We want to know at which biaxial strain in its plane the minimum direct gap of BiSbTeSe2 (single layer) comes to 1.06 eV, allowing 0.01 eV either way. LDA calculations in GPAW 26.7.0 will tell us. You can only run the calculation at the following settings: 0, +0.75, +1.5 and +2.25 %.

The first run, at 0 %, gives 1.12 eV. Our first run sat at the end of the range of settings, and its value came out too high. Only settings on one side remain, so we try +0.75 % next, which gives 1.09 eV.

Drawing a straight line through the last two results, we expect the target at about +1.50 %. We run at the closest available setting, +1.5 %, and get 1.06 eV. The result is within the tolerance, and the search is finished after three runs.